Among 12 films that contain germanium, which has an ionisation energy of 6.4 eV? We accept a deviation of 0.1 eV. The ionisation energy comes from PBEsol calculations in VASP, one candidate at a time. All crystal structures had been relaxed with PBE before these calculations. Each candidate's band gap, taken from earlier calculations:

```
candidate          crystal structure             film  band gap (eV)
Li4SiGeS6(010)                    Cm           11.8 Å            2.4
Ge2SnTeSe2(11-20)               P3m1            8.3 Å            0.8
Ge2TeS(010)                       Cm            8.1 Å            0.9
ZnGeN2(010)                   Pna2_1            9.7 Å            1.5
Mg6SiGeSn(100)                  Imm2            9.2 Å            0.4
GeSnN2(010)                     Ima2            7.8 Å            1.1
SiGeC(11-20)                    P3m1           10.0 Å            0.2
SiGeN2O(010)                      Cc            5.7 Å            1.9
Ge2BiSbTe5(010)                   Cm           12.3 Å            0.7
Si2Ge3Sn(100)                  I-4m2  8.2 Å, H-capped            0.8
Si4Ge2SnC3(11-20)                R3m            3.5 Å            0.6
Ge2N2O(010)                   Cmc2_1            8.8 Å            1.5
```

Earlier results on films that contain germanium show band gap and ionisation energy rising together in most cases. So a larger band gap points to a higher ionisation energy.

The first calculation, for Ge2TeS(010), gives an ionisation energy of 5.0 eV. That is too low. So we take a crystal with a larger band gap: SiGeN2O(010), at 1.9 eV. It gives 6.4 eV. So this crystal is the one. The search took two runs.